A target band gap among crystals that contain silicon

The search covers 10 crystals that contain silicon and stops at one whose band gap is 5.71 eV, within 0.20 eV. Calculations use LDA in the unnamed code, one candidate per run.

The following table lists the mean nearest-neighbour distance for each candidate, taken from earlier calculations.

```
candidate                  mean nearest-neighbour distance (Å)
CoPtSiGe (Pmc2_1)                                        2.324
SrSiO3 (cubic perovskite)                                1.959
SiO2 (rutile)                                            1.754
Si7Ge2C5 (R3m)                                           1.946
NbSi3O8 (Cmmm)                                           1.835
SiPbO3 (cubic perovskite)                                1.988
BaSiO3 (cubic perovskite)                                2.026
MnNiSi (P6_3/mmc)                                        2.312
ThAu2Si2 (I4/mmm)                                        2.580
SiO2 (P3_221)                                            1.608
```

In crystals that contain silicon, the band gap is mostly smaller when the mean nearest-neighbour distance is larger, as earlier results show. The search uses this trend to pick candidates.

The search starts with CoPtSiGe, which gives 0.00 eV. The result is too low, so the next candidate has a smaller mean nearest-neighbour distance: SiO2 (P3_221), with 1.608 Å. It gives 5.83 eV. The result is close enough to the target, and the search stops at this crystal.